Calculations at the PBE level in VASP 6.6.1 were used to locate the thickness of a film with (100) faces at which ZrSO (P4/nmm) attains a mean nearest-neighbour distance of 2.2868 Å, to within 0.0020 Å. Runs can be carried out only at 3.6, 5.4, 7.2 and 9 Å, with no intermediate settings.

At 7.2 Å, the initial run returns 2.2945 Å. As the value exceeds the target and one run alone gives no indication of direction, we tried 3.6 Å next and obtained 2.2638 Å. The target thus lies between the results at 3.6 Å and 7.2 Å, so the next run was made at 5.4 Å, between the two, giving 2.2856 Å. With this result inside the tolerance, the search stops, having taken three runs in total.